**Search over pressure for the band gap of Ga2O3 (corundum)**

The pressure giving Ga2O3 (corundum) a band gap of 3.07 eV (within 0.02 eV) is sought. Each run uses LDA in the unnamed code. Runs are available only at -2, -1, 0, 0.9, 2.1, 4.5, 9, 15, 22.5 and 30 GPa.

Start at 0 GPa. Result: 3.04 eV.

To see which way to go from a value that is too low, run at 0.9 GPa. It gives 3.08 eV.

That meets the tolerance. No further runs needed.

Interpolation between the bracketing runs gives about 0.675 GPa for 3.07 eV.